Calculations with MACE-MPA-0 in MACE were used to determine the shear strain between [110] and [001] at which Al2CoRu (P4/mmm) attains a maximum zone-centre phonon frequency without LO shift of 363.98 cm⁻¹, within 0.80 cm⁻¹. Only the settings 0, +2.25, +4.5 and +6.75 % are accessible in the present set of runs.

Starting from 0 %, we obtain 355.95 cm⁻¹.
+2.25 % was tried next, because the first run, made at the end of the range of settings, gave a value that was too low and left candidates on one side only. It gave 357.95 cm⁻¹.
The last step went in the right direction but not far enough, so we continued to +4.5 %, which gives 363.69 cm⁻¹.
The result agrees with the target of 363.98 cm⁻¹ within the tolerance, so the search stopped here.